The aim was to find the strain along [010] under uniaxial stress at which the volume per atom of Co4B3 (C2/c) reached 8.028 Å³, within 0.008 Å³. Calculations with PBEsol in VASP 6.6.1 were used. Runs were possible only at -3, -1.5, 0, +1.5 and +3 %.

The first run, at +1.5 %, gave 8.066 Å³. The last value came out too high. As stretching a crystal usually gives it more volume, the appropriate side was clear, and -1.5 % produced 7.985 Å³.

The last two results, joined by a straight line, pointed to about +0.1 %. The nearest setting was 0 %, which gave 8.027 Å³. As this lay within the tolerance, the search stopped here, having used three runs.

Below is the full sequence of runs, given in the order they were performed.

| strain (%) | volume per atom (Å³) |
|---|---|
| 1.5 | 8.066 |
| -1.5 | 7.985 |
| 0 | 8.027 |